# Screening crystals that contain niobium for a target formation energy

Which of 11 crystals that contain niobium has a formation energy of 0.3188 eV/atom, to within 0.0700 eV/atom? I answer it with PET-MAD-S 1.6 in UPET, one candidate after another.

Each candidate's mean atomic mass, already known beforehand, is in the table below.

| candidate | structure | mean atomic mass (u) |
|---|---|---|
| TiTaNbN3 | Pmm2 | 61 |
| TaNb3 | Fm-3m | 115 |
| ZrNb4C2N3 | R3m | 53 |
| ZrTiNb2Si4 | Pmmm | 55 |
| Nb3Sn | Cu3Au type | 99 |
| Zr2HfNb2N5 | Cm | 62 |
| HfNb2C | P6_3/mmc | 94 |
| Hf2NbN3 | P-3m1 | 82 |
| Nb3AlPtMo3 | Pmm2 | 99 |
| Nb3Ru | Fm-3m | 95 |
| NbTlSn2 | P6_3mc | 134 |

The choice follows a trend from earlier results for crystals that contain niobium: a higher mean atomic mass mostly comes with a higher formation energy.

First comes ZrNb4C2N3. Its formation energy is −1.1145 eV/atom. The value is too low. Next is Nb3Sn, with a higher mean atomic mass of 99 u, and it gives −0.1181 eV/atom. A straight line through the last two results puts the target at a mean atomic mass of about 119 u. Of the crystals left, TaNb3 comes nearest (115 u), and it gives −0.0030 eV/atom. Too low, so I move to a higher mean atomic mass. NbTlSn2 has 134 u and comes out at 0.3127 eV/atom. It falls within the tolerance, so this crystal is the one, found after four runs.